# Search over strain along [010] under uniaxial stress for a target density of CuIrWMo (Pmm2)

The density of CuIrWMo (Pmm2) was to be brought to 15.13 g/cm³, within 0.01 g/cm³, by choice of the strain along [010] under uniaxial stress. The runs used PET-OMat-S in UPET 0.3.1. The set of settings was fixed in advance at -1, 0, +1 and +2 %, so runs could be made at these values only.

The first run, at 0 %, gave 15.27 g/cm³. The value so far was too high. Since stretching a crystal usually lowers its density, the next run used +1 %, which gave 15.20 g/cm³. The last two runs, joined by a straight line, met the target near +2.0 %. The next run used +2 %, as near as was available, and gave 15.13 g/cm³. This was close enough to 15.13 g/cm³, and the search was closed after three runs.